Locating a required band gap among crystals of space group I4_1/amd

Target: a band gap of 3.86 eV ± 0.30 eV. Candidates: 9 crystals of space group I4_1/amd. Method: HSE06@PBE, GPAW, one candidate per run. No relaxation was performed at this stage. The structures had already been relaxed with r2SCAN. The mean atomic mass of each candidate is already known and is listed below.

<table>
<tr><th>candidate</th><th>mean atomic mass (u)</th></tr>
<tr><td>LiAlO2</td><td>16</td></tr>
<tr><td>CaZnO2</td><td>34</td></tr>
<tr><td>SiO2</td><td>20</td></tr>
<tr><td>LiInSe2</td><td>70</td></tr>
<tr><td>MgZnO2</td><td>30</td></tr>
<tr><td>SiGe2</td><td>58</td></tr>
<tr><td>AuCl</td><td>116</td></tr>
<tr><td>AuBr</td><td>138</td></tr>
<tr><td>Ag2PbO2</td><td>91</td></tr>
</table>

For crystals of space group I4_1/amd, previous results show that the band gap is mostly smaller where the mean atomic mass is higher. The next candidate is chosen with this in mind.

First to be calculated is Ag2PbO2, with 1.89 eV.

This is too low, so a crystal with a lower mean atomic mass is taken next: SiGe2, with 58 u. It gives 1.02 eV.

Against the rule of thumb, SiGe2 lies further from the target than before. The mean atomic mass evidently does not decide the matter alone, and the search goes on. Since the value lies below the target, LiAlO2 is chosen for its lower mean atomic mass of 16 u. Its result is 8.15 eV.

Joining the two latest results by a straight line places the target near a mean atomic mass of 41 u. CaZnO2, with 34 u, is the nearest remaining candidate and yields 4.06 eV.

This crystal meets the target of 3.86 eV, which concludes the search after four runs.